Among 13 crystals that contain calcium, one is sought whose formation energy is -0.919 eV/atom within 0.100 eV/atom. Calculations with MACE-MPA-0 in MACE 0.3.16 are run on one candidate after another.

For reference, the table below gives the volume per atom of the candidates, taken from earlier calculations.

| candidate | volume per atom (Å³) |
|---|---|
| SrCaHf2O6 (P4/mmm) | 14.0 |
| CaPd2P2 (I4/mmm) | 17.0 |
| CaBiO3 (P2_1/c) | 14.9 |
| SrCaHfTiO6 (I-4) | 12.7 |
| SrCaHfTaO6 (I-4) | 13.3 |
| SrCaZr2O6 (Cmmm) | 14.1 |
| CaEuTi2O6 (P4/mmm) | 12.0 |
| CaMn4ZnSe8 (F-43m) | 23.7 |
| CaZnCd2O4 (Cm) | 15.9 |
| CaInAgSe3 (Cm) | 31.3 |
| Sr3CaPtO6 (R-3c) | 14.7 |
| CaMg3O4 (Pm-3m) | 11.0 |
| CaSe4S (Cmcm) | 30.8 |

Earlier results for crystals that contain calcium show that those with a larger volume per atom mostly have a higher formation energy. We use this to choose the next candidate.

First up is CaMn4ZnSe8, with a formation energy of -0.625 eV/atom. That is too high, so next is a crystal with a smaller volume per atom. This is CaZnCd2O4, at 15.9 Å³, and it gives -1.695 eV/atom. That is too low, so next is a crystal with a larger volume per atom. This is CaPd2P2, at 17.0 Å³, and it gives -0.850 eV/atom. This is the one. No further candidates are needed.